Among 14 crystals that contain iron, I looked for one with an elastic constant C11 of 309.6 GPa, within 10.0 GPa, calculating the elastic constant C11 with PBEsol in the unnamed code for one candidate at a time. From earlier calculations, the volume per atom of every candidate is already known. The values are as follows.

| candidate | structure | volume per atom (Å³) |
|---|---|---|
| Fe4Co3Pd | Im-3m | 11.666 |
| CaFeO2 | P4/mmm | 11.224 |
| MnFeF6 | R-3 | 13.692 |
| Sc2FeCoO6 | R3 | 10.267 |
| FeCo2Ge | Heusler | 11.271 |
| FePd3 | Cu3Au type | 14.015 |
| Fe7Ru | P-6m2 | 10.308 |
| VAlFe2 | Heusler | 11.210 |
| Fe3Si | Pm-3n | 10.953 |
| Fe2PtSn | F-43m | 14.568 |
| ZrFe2 | cubic Laves | 13.814 |
| Fe2IrSn | F-43m | 14.116 |
| FeGe2 | P4/mmm | 14.104 |
| Ba2MnFeO6 | P4/mmm | 11.742 |

The search was guided by a trend seen in earlier results for crystals that contain iron, namely that a larger volume per atom mostly comes with a lower elastic constant C11.

The search began with VAlFe2, which gave 444.4 GPa. As the value was too high, I moved to MnFeF6, whose volume per atom of 13.692 Å³ is larger. It gave 49.2 GPa. A linear estimate from the last two results gives a volume per atom of about 12.057 Å³. The closest remaining candidate is Ba2MnFeO6, with 11.742 Å³, which gave 263.1 GPa. Joining the last two results by a straight line suggests a volume per atom of about 11.318 Å³. I took FeCo2Ge (11.271 Å³), the nearest of those left, and obtained 248.2 GPa. This went against the rule of thumb: with FeCo2Ge, the value moved further from the target. Evidently the volume per atom is not the only factor, and I continued. To bring the value up, the next crystal needed a smaller volume per atom. I took CaFeO2, with 11.224 Å³, and the result was 314.1 GPa. The search can stop here, as this crystal matches the target value, 309.6 GPa.